## Tuning the minimum direct gap of LiInI2Br2 (P2/m) by biaxial strain in the (100) plane

At which biaxial strain in the (100) plane does the minimum direct gap of LiInI2Br2 (P2/m) reach 1.65 eV, within 0.01 eV? This is answered here by calculations with PBE+D4 in CP2K. All geometries had been relaxed with PBE+D3(BJ) prior to the calculations reported here. For reference, the available settings are -1, 0, +1 and +2 %, and no others.

A first run is made at -1 %. The result is 1.61 eV. Since the first run already used the outermost setting and fell short, only one side of the range is left to try. With +1 %, the value comes out at 1.69 eV. The last two points define a straight line that meets the target at about 0.0 %. At 0 %, the closest available setting, the value is 1.65 eV. This falls within the tolerance, so the search is complete.